### Selecting from crystals that contain selenium by maximum zone-centre phonon frequency without LO shift

Which of 11 crystals that contain selenium has a maximum zone-centre phonon frequency without LO shift of 768.5 cm⁻¹, within 10.0 cm⁻¹? The maximum zone-centre phonon frequency without LO shift is calculated with LDA in VASP, one candidate at a time. Candidates and their volume per atom, known from earlier calculations:

```json
[
  {"candidate": "AlAgSeS", "structure": "R3m", "volume per atom (Å³)": 22.29},
  {"candidate": "SrTaSeO2", "structure": "P4/mmm", "volume per atom (Å³)": 16.65},
  {"candidate": "MoTeSe", "structure": "P-6m2", "volume per atom (Å³)": 21.64},
  {"candidate": "Mg3SeS2", "structure": "P3m1", "volume per atom (Å³)": 23.05},
  {"candidate": "GeBiSbSe4", "structure": "I-4m2", "volume per atom (Å³)": 25.77},
  {"candidate": "Zn2TeSe", "structure": "P3m1", "volume per atom (Å³)": 24.37},
  {"candidate": "SrTiSeO2", "structure": "Pmm2", "volume per atom (Å³)": 16.75},
  {"candidate": "SnPbSe2", "structure": "R-3m", "volume per atom (Å³)": 26.67},
  {"candidate": "Pb3SeS2", "structure": "P-3m1", "volume per atom (Å³)": 25.89},
  {"candidate": "Cd2SeS", "structure": "P3m1", "volume per atom (Å³)": 25.70},
  {"candidate": "Al2SeS", "structure": "R3m", "volume per atom (Å³)": 22.43}
]
```

The choice is guided by earlier results for crystals that contain selenium: where the volume per atom is larger, the maximum zone-centre phonon frequency without LO shift is mostly lower.

AlAgSeS is run first and yields 518.9 cm⁻¹. Too low, so next is SrTiSeO2, with its smaller volume per atom (16.75 Å³). It comes out at 762.0 cm⁻¹. The match to 768.5 cm⁻¹ identifies this crystal as the one sought. Two runs were made in all.